Question: at what strain along [100] under uniaxial stress is the volume per atom of SiO2 (C2/c) equal to 13.799 Å³, within 0.003 Å³? Method: PET-OMAD-S+D3(BJ) calculations with UPET 0.3.1. The choice is limited to -2.25, -1.5, -0.75 and 0 %, the only settings at which runs can be made.

A first run at −1.5 % gives 13.805 Å³.

The current value is too high. Since stretching a crystal usually gives it more volume, we choose −2.25 %, and the result is 13.789 Å³.

No setting hits the target. The neighbours −2.25 % and −1.5 % give results on either side of 13.799 Å³, but neither is within the tolerance. The closer one is −1.5 %, with 13.805 Å³. A straight line between the two reaches 13.799 Å³ at about −1.78 %.